This search goes through 10 crystals that contain aluminium looking for an electronic permittivity of 4.68 (tolerance 0.20). Each candidate is calculated on its own, using PBE in VASP 6.6.1.

Each candidate's minimum direct gap is known from previous calculations and listed below.

```
candidate         structure  minimum direct gap (eV)
LaAlO3     cubic perovskite                    3.625
YAlO3                  R-3c                    5.082
Al5As3P2                R3m                    2.031
ScAlIn2N4             P-42m                    1.513
AlGa2P3               I-4m2                    1.783
ScAlAg2O4             P-3m1                    2.211
Al5InN6                P31m                    2.929
Ba2TaAlO6            P4/mmm                    1.364
AlGa3P4               P-43m                    1.721
Al3BiO6                  R3                    2.815
```

Among crystals that contain aluminium, a larger minimum direct gap mostly goes with a lower electronic permittivity in earlier results. We use that to guide the choice.

Run 1 is ScAlIn2N4, and the electronic permittivity comes out as 6.71.

Too high, so we chose Al3BiO6, with a larger minimum direct gap of 2.815 eV. It gives 4.75.

That settles it: this is the crystal we were looking for.